Among 11 crystals that contain antimony, we are looking for a density of 5.537 g/cm³, within 0.050 g/cm³, calculating one candidate after another with PET-OMAD-S in UPET.

Below is the mean atomic mass for every candidate, known before the search starts.

| candidate | structure | mean atomic mass (u) |
|---|---|---|
| Al3In2SbAs4 | Cm | 73.20 |
| In3AgSbAsSe2 | Pm | 100.87 |
| In4Sb3P | P3m1 | 106.94 |
| B5SbP6 | Cm | 30.14 |
| B2SbP | P-4m2 | 43.59 |
| Mg4CuBi2Sb3 | Pm | 94.40 |
| InSbSe2 | I4/mcm | 98.63 |
| TiZnSb2 | R3m | 89.19 |
| Al2SbAs | P4/mmm | 62.66 |
| Mg4TlSb | R-3m | 70.56 |
| GaInSbAs | Pmm2 | 95.31 |

Previous calculations on crystals that contain antimony show a pattern: where the mean atomic mass is higher, the density is mostly higher as well. This steers our choice.

The first candidate is Al2SbAs, and it gives 5.034 g/cm³. The result is below the target, so the next pick has a higher mean atomic mass. That is Al3In2SbAs4, with 73.20 u, and it gives 4.665 g/cm³. For Al3In2SbAs4 the result moved away from the target, which shows that the mean atomic mass alone does not settle it. The search continues. To bring the value up to the target, we chose a crystal with a higher mean atomic mass, namely In4Sb3P at 106.94 u. The result is 5.521 g/cm³. So this is the crystal we were looking for, and the search ends after three runs.